**Searching crystals that contain lutetium for a target band gap**

This page records a search among 12 crystals that contain lutetium for a band gap of 4.8 eV (tolerance 0.2 eV). Calculations were done one by one with HSE06 in VASP 6.6.1. Structure relaxation was done earlier with PBEsol, and I kept those structures here. The candidates, with their known mean atomic mass:

```
candidate      structure  mean atomic mass (u)
LuYO3               Pnma                    62
LuSc2AlO6          P-6m2                    39
LuNiSb      half-Heusler                   118
CsLuS2          P6_3/mmc                    93
LuCuAsI             P3m1                   110
LuAl3N4             P3m1                    39
LuAl2InO6             Cm                    44
Lu2YScO6             R32                    58
LuPdSb      half-Heusler                   134
LaLuO3          P6_3/mmc                    72
LuScAl2O6          P-3m1                    37
LuScTaNbO8            P2                    52
```

Earlier results for crystals that contain lutetium show that those with a higher mean atomic mass mostly have a smaller band gap. I used this to guide the choice.

For LuYO3, the first one I calculated, the band gap is 6.2 eV. Too high. I moved to CsLuS2, whose mean atomic mass is higher at 93 u, and got 3.1 eV. Drawing a straight line through the last two results points to a mean atomic mass near 76 u. I ran LaLuO3, with 72 u, and got 4.8 eV. This crystal fits the target within the tolerance, and I stopped the search after three runs.